**Search for the strain along [001] under uniaxial stress that gives InAlSb2 (P-4m2) a target volume per atom**

The question is at which strain along [001] under uniaxial stress the volume per atom of InAlSb2 (P-4m2) reaches 31.87 Å³, within 0.01 Å³. Calculations with PET-OMAD-S in UPET 0.3.1 answer it. Calculations can be performed at -0.75, 0, +0.75 and +1.5 % and at no other setting.

The first run is made at +0.75 %. It gives 31.80 Å³. The last result was too low. It follows from physics that stretching a crystal usually gives it more volume. The search accordingly proceeds to +1.5 %. The run gives 31.87 Å³. This lies within the tolerance. The search ends after two runs.